A crystal among crystals that contain barium with the target elastic constant C12

To find which of 16 crystals that contain barium has an elastic constant C12 within 4.0 GPa of 48.4 GPa, I calculated the candidates in turn with PBEsol, using VASP.

Earlier calculations give the volume per atom for each candidate, as follows:

```
candidate          structure  volume per atom (Å³)
Ba2TiPbO6             P4/mmm                14.120
BaSr3Sb2O               I4mm                31.079
BaCuF3      cubic perovskite                14.715
BaLi2Ta2O7            I4/mmm                11.997
BaMgGa                P4/nmm                29.346
BaLiBi              P6_3/mmc                32.107
BaSrGe          half-Heusler                38.916
Ba2CuClO2               R-3m                24.235
BaNa2               P6_3/mmc                43.599
Ba2TiTaO6             P4/mmm                13.194
BaGaSiH                 P3m1                19.888
BaSrSn          half-Heusler                44.611
Ba2CdWO6               Fm-3m                14.472
BaSrF4                  R-3m                17.590
BaPdO2                P4/mmm                15.696
BaMg2               P6_3/mmc                32.358
```

The choice was guided by earlier results on crystals that contain barium: those with a larger volume per atom mostly have a lower elastic constant C12.

1. The first crystal I calculated was BaMg2, which gave 14.7 GPa.
2. That was too low. I tried Ba2CuClO2 next, with a volume per atom of 24.235 Å³, which is smaller, and found 41.9 GPa.
3. The last two points, on a straight line, suggest a volume per atom of about 22.294 Å³. Among those left, BaGaSiH is nearest with 19.888 Å³. It came out at 26.0 GPa.
4. BaGaSiH moved the result away from the target despite its volume per atom, which shows that volume per atom isn't the whole story. The search went on from there. As the last result was too low, the search moved to a smaller volume per atom and took Ba2TiTaO6 (13.194 Å³), giving 105.9 GPa.
5. Following a straight line through the last two results, the target lies at a volume per atom of about 18.011 Å³. The nearest crystal left is BaSrF4 (17.590 Å³), and its result was 49.1 GPa.

So this is the crystal I was looking for, and I stopped after five runs.